A search over share of N replaced by C for a target volume per atom in Zr3HfN4 (Cmmm)

We want to find the share of N replaced by C at which Zr3HfN4 (Cmmm) has a volume per atom of 12.37 Å³, to within 0.04 Å³. The calculations are done with optB88-vdW in CP2K 2026.2. In this protocol, the allowed settings are fixed to 0, 25, 50, 75 and 100 %. Intermediate settings cannot be run.

Run 1 is made at 100 %. Result: 12.85 Å³.
The first run used a setting at one end of the available range, and its result came out too high. Only settings on one side are left to try, so the next run uses 50 %. It gives 12.40 Å³.
With this, the target of 12.37 Å³ is met within the tolerance, and the search stops.